### Selecting among crystals of space group Cmce by their volumes per atom

Using SevenNet at the SevenNet-0 level, I search 13 crystals of space group Cmce for a volume per atom of 21.5 Å³, with a tolerance of 0.6 Å³, calculating one candidate at a time. Below, the candidates are listed with their mean atomic mass, which is already known.

\begin{tabular}{lr}
\hline
candidate & mean atomic mass (u) \\
\hline
CoSi2 & 38.4 \\
InCu3O2 & 56.2 \\
YPb2 & 167.8 \\
Sn & 118.7 \\
MgHfO3 & 50.2 \\
BaSiN2 & 48.4 \\
YTeO & 77.5 \\
Mg2RuO4 & 30.5 \\
Ca2RuO4 & 35.0 \\
Ag2Te & 114.4 \\
CoGe2 & 68.1 \\
NiGe2 & 68.0 \\
LaSO & 62.3 \\
\hline
\end{tabular}

Earlier results for crystals of space group Cmce show that those with a higher mean atomic mass mostly have a larger volume per atom. I use this trend to guide the choice of the next candidate.

Ca2RuO4 is calculated first and gives 12.8 Å³. With the result below the target, I move to YTeO, whose mean atomic mass of 77.5 u is higher. The calculation gives 21.2 Å³. The value agrees with 21.5 Å³ within the tolerance, so this crystal is the answer to the search.